# On the pressure required for a specified lattice parameter a in MnS (NiAs type)

Calculations with PBE in the unnamed code are used to find the pressure at which the lattice parameter a of MnS (NiAs type) matches 3.1865 Å, with a tolerance of 0.0100 Å. Runs were possible at 0, 5, 10, 15 and 20 GPa only, and the discussion below is confined to these settings.

As a starting point, the calculation at 0 GPa gives 3.5442 Å.

At 10 GPa, the calculation gives 3.2489 Å. This setting was selected because the preceding value was too high and because pressure usually shortens the lattice parameters.

Since the direction was correct but the step too small, the search proceeds further, to 15 GPa, where the value is 3.1913 Å.

This lies within the tolerance, and the search therefore ends after three runs.

The entries below correspond to the runs just described and are given in the order of execution.

| pressure (GPa) | a (Å) |
|---|---|
| 0 | 3.5442 |
| 10 | 3.2489 |
| 15 | 3.1913 |